## ZrHf2TiO8 (R3m): matching a target mean nearest-neighbour distance by adjusting the pressure

We want to find the pressure that brings the mean nearest-neighbour distance of ZrHf2TiO8 (R3m) to 2.112 Å, give or take 0.001 Å, using r2SCAN in the unnamed code. Runs can be done at 0, 2, 4, 6 and 8 GPa, but not at any setting in between or beyond.

We start at 0 GPa and get 2.131 Å. Physics helps here: pressure usually brings the atoms closer together. As the current value is too high, we move to 4 GPa. The result is 2.121 Å.

A straight line through the last two runs reaches the target at about 7.6 GPa. The nearest available setting is 8 GPa, which gives 2.112 Å. That is close enough to the target of 2.112 Å, so the search ends after three runs.